Which of the crystals that contain manganese reaches the wanted elastic constant C33

The goal is to find, among 12 crystals that contain manganese, one with an elastic constant C33 of 181.9 GPa ± 10.0 GPa. Each candidate is calculated with PBE in VASP. The formation energy of each candidate is known from earlier calculations:

```
candidate   structure  formation energy (eV/atom)
LiMnAsO4          I-4                     -1.5687
MnAl           P4/mmm                     -0.2839
MgMnO2           P3m1                     -1.9707
MnAs2O6         P-31m                     -1.2817
MnFeNi2        P4/mmm                     -0.0016
MnIr           P4/mmm                     -0.2504
MnZnSO           P3m1                     -0.9709
MnWAs          P4/nmm                      0.1488
MnAlCoCu         P4mm                     -0.1778
Nb2MnCoSb2        R3m                     -0.3206
Li2MnCoP2       P-4m2                     -0.6871
MnAlNiPd         P4mm                     -0.4494
```

The choice of candidate follows a trend seen in earlier results for crystals that contain manganese: a higher formation energy mostly comes with a higher elastic constant C33.

The search begins with MnAl, whose elastic constant C33 is 145.9 GPa. Too low. The next candidate, MnFeNi2, has a higher formation energy of -0.0016 eV/atom and gives 235.2 GPa. The last two results, on a straight line, reach the target at a formation energy of about -0.1701 eV/atom. We take MnAlCoCu (-0.1778 eV/atom), the nearest remaining, and get 175.4 GPa. With this result, the sought crystal is found and the search is complete.